Which of the 8 crystals of space group R-3m that contain palladium has a maximum atomic spin moment of 1.8 μB, to within 0.1 μB? The maximum atomic spin moment is calculated for one candidate at a time with PBEsol in Quantum ESPRESSO. Earlier calculations give the following values of density of states near the Fermi level for the candidates.

| candidate | DOS within 0.2 eV of the Fermi level (states/eV per atom) |
|---|---|
| MnFeCo3Pd3 | 1.0 |
| Ni2PdPt | 1.5 |
| Li2MgMnPd4 | 0.2 |
| Zr2FePd3 | 1.1 |
| CoNi6Pd | 1.6 |
| FePd3 | 0.9 |
| Co3Pd2 | 0.9 |
| Ni3Pd | 1.6 |

In earlier results for crystals of space group R-3m that contain palladium, crystals whose density of states near the Fermi level is higher mostly have a maximum atomic spin moment that is smaller. This trend steers the search. We begin with Ni3Pd, which gives 0.8 μB. Since the value is too low, Zr2FePd3 is tried next because of its lower density of states near the Fermi level of 1.1 states/eV per atom. Its result is 2.6 μB. The result lies above the target. We therefore move to a higher density of states near the Fermi level and try Ni2PdPt (1.5 states/eV per atom), which gives 0.8 μB. After three runs, the workflow stops without finding a suitable crystal. The rule that guided the search, taken together with the values obtained, places the required density of states near the Fermi level between 1.1 states/eV per atom and 1.5 states/eV per atom. No untried candidate lies within that interval. The nearest value came from Zr2FePd3, with 2.6 μB.